Determination of the share of Si replaced by Ga giving a set lattice parameter a for CaSi (Cmcm)

The share of Si replaced by Ga is sought at which the lattice parameter a of CaSi (Cmcm) comes to 4.495 Å, within 0.001 Å. The lattice parameter a is calculated with MACE-MPA-0 in MACE 0.3.16. Only the settings 0, 6.25, 12.5 and 25 % are available for calculation.

The first run is at 25 % and gives 4.492 Å. The starting setting was at one end of the range, and it fell short. Hence only settings on the opposite side are left, and 6.25 % is tried next, giving 4.498 Å. The last two runs, joined by a straight line, put the target near 15.6 %. Run at 12.5 %, the closest available: 4.495 Å. This is close enough to the target, and the search ends here after three runs.